# Screening films with (110) faces that contain carbon for a wanted ionisation energy

Task: find which of 13 films with (110) faces that contain carbon has an ionisation energy of 3.47 eV within 0.08 eV, calculating the ionisation energy with PBE in GPAW 26.7.0 for one candidate at a time.

Band gap for each candidate, from earlier calculations:

```
candidate     crystal structure              film  band gap (eV)
SiCO4(110)               C222_1             4.5 Å          6.388
HfC(110)            zinc blende            14.3 Å          0.156
C(110)                  diamond   5.1 Å, H-capped          2.354
SnC(110)            zinc blende   5.4 Å, H-capped          2.355
SrCO3(110)                 Pnma            11.2 Å          3.453
SrC2(110)                I4/mmm            14.6 Å          1.691
Si3GeC2(110)             C222_1            13.7 Å          0.631
NaC(110)               I4_1/acd            12.0 Å          3.230
YIrC2(110)                 Amm2             8.5 Å          0.268
TiC(110)            zinc blende            11.7 Å          0.146
Si2GeC(110)              Pmc2_1            12.0 Å          0.858
GeSiC2(110)               I-42d  11.1 Å, H-capped          2.046
SiC(110)            zinc blende   7.7 Å, H-capped          2.071
```

Guide: for films with (110) faces that contain carbon, earlier results show a higher ionisation energy mostly where the band gap is larger.

First: SrC2(110), giving 4.62 eV. Above the target, so a smaller band gap is needed: YIrC2(110), at 0.268 eV, gives 3.64 eV. To come down, the search turns to a smaller band gap: TiC(110) (band gap 0.146 eV) yields 3.50 eV. The result meets 3.47 eV within the tolerance, and this crystal is the one looked for.